To find the biaxial strain in the (001) plane giving Si8GeC7 (Pm) a mean nearest-neighbour distance of 1.916 Å (tolerance 0.001 Å), a series of PET-OMAD-S calculations was run in UPET 0.3.1. Only the settings -1, -0.5, 0, +0.5 and +1 % can be run.

The first run, at -1 %, gives 1.902 Å. The current result is too low. Since stretching a crystal usually moves its atoms apart, the next run uses -0.5 %, on the side this indicates. It gives 1.907 Å. A straight line through the last two points meets the target at about +0.40 %, so the next run is at +0.5 %, the nearest available setting. It gives 1.916 Å. The result is within the tolerance, so no further runs are needed. Total: three runs.

The runs described above are listed below in the order in which they were performed.

| strain (%) | mean nearest-neighbour distance (Å) |
|---|---|
| -1 | 1.902 |
| -0.5 | 1.907 |
| 0.5 | 1.916 |